The search runs over 8 crystals that contain gallium. The target minimum direct gap is 1.985 eV, within 0.100 eV. One candidate at a time gets an LDA calculation in CP2K 2026.2. The structures were relaxed beforehand. That was done with r2SCAN.

Each candidate comes with a known mean atomic mass. The table shows these values.

| candidate | structure | mean atomic mass (u) |
|---|---|---|
| YSc4GaN6 | P2/m | 35.2 |
| AlGaTeS2 | Imm2 | 57.7 |
| GaAs | zinc blende | 72.3 |
| GaAlAs2 | Pmn2_1 | 61.6 |
| Sc2AlGaO6 | P-6m2 | 28.3 |
| Ga2O3 | R-3c | 37.5 |
| Al2GaInSbAs3 | Cm | 73.1 |
| Al3Ga2InN6 | Cm | 34.9 |

Earlier results for crystals that contain gallium show a trend. Those with a higher mean atomic mass mostly have a smaller minimum direct gap. We use this to guide the choice.

First up is GaAlAs2, which gives 1.015 eV. We fell short. So we pick Ga2O3, which has a lower mean atomic mass of 37.5 u. The result is 2.870 eV. That is too high. So we want a crystal whose mean atomic mass is higher. We take AlGaTeS2, with a mean atomic mass of 57.7 u. It gives 1.953 eV. That result falls inside the tolerance. The search ends here with this crystal, after three runs.